### Search among films with (110) faces for a target surface energy

To identify which of 14 films with (110) faces had a surface energy of 3.8 J/m² within 0.1 J/m², the candidates were calculated individually with SevenNet-0+D3(BJ) in SevenNet.

Values of the mean nearest-neighbour distance for each candidate were available from earlier calculations and are listed in the following table.

```
candidate	crystal structure	film	mean nearest-neighbour distance (Å)
ScNiSb(110)	half-Heusler	4.3 Å	2.486
BeO(110)	P4_2/mnm	11.4 Å	1.546
AlAs(110)	zinc blende	10.1 Å	2.429
MgSe(110)	zinc blende	8.4 Å	2.521
SrB6(110)	Pm-3m	11.8 Å	1.880
GaCuSe2(110)	I-42d	5.9 Å	2.375
Sc3Al2N5(110)	C2/m	11.6 Å	2.013
SiGeO4(110)	C222_1	15.0 Å	1.651
Ca3BN3(110)	P4/mmm	7.5 Å	1.885
Ba2YNbO6(110)	Fm-3m	11.9 Å	2.177
Ba3ZnN2O(110)	P4/mmm	5.7 Å	2.243
ZrTiO4(110)	C2/m	3.6 Å	1.902
GaCuTe2(110)	I-42d	4.2 Å	2.543
Cs2TiBr2Cl4(110)	Imm2	18.0 Å	2.681
```

Earlier work on films with (110) faces had shown a general tendency for a larger mean nearest-neighbour distance to accompany a lower surface energy, and the search followed this tendency. The search began with SrB6(110), which gave a surface energy of 2.6 J/m². The value lay below the target, so the search moved to a smaller mean nearest-neighbour distance. For BeO(110), with 1.546 Å, the calculation gave 3.9 J/m². The value agreed with the target of 3.8 J/m², so this crystal was taken as the one sought.